Using LDA in Quantum ESPRESSO 7.5, we calculate the band gap of 9 crystals of space group Pa-3 one by one until one reaches 2.249 eV, within 0.070 eV. The crystal structures were relaxed beforehand with PBEsol, a different method from the one used for the values here. The table below lists each candidate with its mean atomic mass, which is known in advance.

| candidate | mean atomic mass (u) |
|---|---|
| AlP | 29.0 |
| CdS2 | 58.8 |
| AlAs | 51.0 |
| AlSb | 74.4 |
| MnS2 | 39.7 |
| PtSb2 | 146.2 |
| RuSe2 | 86.3 |
| AlN | 20.5 |
| PtN2 | 74.4 |

To choose among the candidates, we use what earlier results for crystals of space group Pa-3 show: a higher mean atomic mass mostly comes with a smaller band gap.

1. The first candidate is PtSb2, with a band gap of 0.000 eV.
2. Because this is too low, we try MnS2, which has a lower mean atomic mass (39.7 u), and obtain 0.000 eV.
3. The value is too low. A lower mean atomic mass should help, so AlN (20.5 u) is next. Its result is 2.248 eV.

This crystal meets the target of 2.249 eV, and the search stops after three runs.